**The mean nearest-neighbour distance of crystals that contain calcium: selection of a crystal with the wanted value**

Among 12 crystals that contain calcium, one with a mean nearest-neighbour distance of 2.6329 Å within 0.0300 Å is searched for. Each candidate is calculated in turn with MS2 using GPAW. The mean atomic mass, already known for each candidate, is listed below.

| candidate | structure | mean atomic mass (u) |
|---|---|---|
| CaTe | rock salt | 83.84 |
| Ca3SiO | Pm-3m | 32.86 |
| KCaF3 | cubic perovskite | 27.23 |
| Ca3GeO | Pm-3m | 41.77 |
| Ca2C | antifluorite | 30.72 |
| CaO | rock salt | 28.04 |
| CaMgAsI | Pmm2 | 66.55 |
| Ca3SnO | Pm-3m | 50.99 |
| CaGa2 | P6/mmm | 59.84 |
| CaCd2As2 | P-3m1 | 82.95 |
| CaHg | CsCl type | 120.33 |
| CaTiO3 | cubic perovskite | 27.19 |

Earlier results for crystals that contain calcium show that those with a higher mean atomic mass mostly have a larger mean nearest-neighbour distance. This is used to guide the choice of candidates.

The search starts with CaTe, for which 3.1873 Å is obtained.

Since the value is too high, Ca3SiO is calculated next for its lower mean atomic mass of 32.86 u. The result is 2.5474 Å.

The linear estimate based on the last two results is a mean atomic mass of 39.67 u. Ca3GeO, with 41.77 u, is the closest candidate left, and 2.5555 Å is obtained.

Too low. A higher mean atomic mass is chosen next, that of Ca3SnO (50.99 u), which yields 2.6149 Å.

This crystal is therefore the one that was sought, and the search ends.